Sought: the strain along [0001] under uniaxial stress at which FeRuBi2O6 (R3) has a transverse strain of 0.329 %, within 0.040 %. Calculations with PBE in VASP. Calculations can be run at -1.6, -0.8, +0.8 and +1.6 % and at no other settings.

At +0.8 % the value is -0.180 %. As a crystal that is stretched in one direction usually shrinks across it, a value that is too low points to -1.6 %. That run gives 0.357 %. The search is complete after two runs, as this result lies within tolerance.